This section asks which pressure gives TiSi2 (Fddd) a Drude plasma energy of 5.197 eV, within 0.005 eV. Each run is a PBEsol calculation in VASP. The calculations are limited to a fixed set of settings, namely 0, 1.5, 3 and 6 GPa.

The search begins at 0 GPa, with a result of 5.138 eV. Next came 1.5 GPa, which gave 5.165 eV. It was chosen because the first run, made at the outermost setting, had produced a value that was too low, leaving only the settings on one side. A straight line through the last two runs reaches the target at about 3.3 GPa. The nearest available setting is 3 GPa, which gives 5.194 eV. This meets the tolerance, and the search ends here, having taken three runs in total.